Among 12 films with (10-10) faces, we look for one with a surface energy of 2.476 J/m², within 0.100 J/m². The surface energy is calculated for one candidate at a time with PBE in VASP. Here is the mean nearest-neighbour distance for each candidate, as found in earlier calculations.

```
candidate,crystal structure,film,mean nearest-neighbour distance (Å)
Pd(10-10),hcp,9.6 Å,2.7014
Ni2Ge(10-10),P6_3/mmc,3.5 Å,2.3642
Ag(10-10),P6_3/mmc,7.6 Å,2.8868
ZnCo(10-10),NiAs type,6.8 Å,2.4534
HgTe(10-10),P3_121,13.7 Å,2.7525
ZnSe(10-10),wurtzite,7.0 Å,2.4057
Zr2TiN3(10-10),P-3m1,8.3 Å,2.0976
TaNb3V2N6(10-10),P-62m,4.3 Å,2.0371
ZnS(10-10),P6_3mc,4.4 Å,2.2007
Na2LiSn(10-10),P6_3/mmc,4.3 Å,2.8972
HfTiC2(10-10),R-3m,5.5 Å,2.0452
LaZnNi(10-10),P-62m,12.6 Å,2.7091
```

Previous results for films with (10-10) faces point to a pattern. Those with a larger mean nearest-neighbour distance tend to have a lower surface energy, and this pattern steers the search. For ZnSe(10-10), tried first, the surface energy is 0.267 J/m². The result is below the target. Turning to a crystal with a smaller mean nearest-neighbour distance, we pick HfTiC2(10-10) (2.0452 Å) and get 3.818 J/m². A straight line through the last two results puts the target at a mean nearest-neighbour distance of about 2.1814 Å. Of the candidates left, ZnS(10-10) comes nearest (2.2007 Å), and it gives 0.730 J/m². A linear estimate from the two latest results suggests a mean nearest-neighbour distance of roughly 2.1128 Å. Among those not yet tried, Zr2TiN3(10-10) is nearest, with 2.0976 Å. Its result is 2.531 J/m². This is close enough to the target of 2.476 J/m², so this crystal is the one the search was looking for, found after four runs.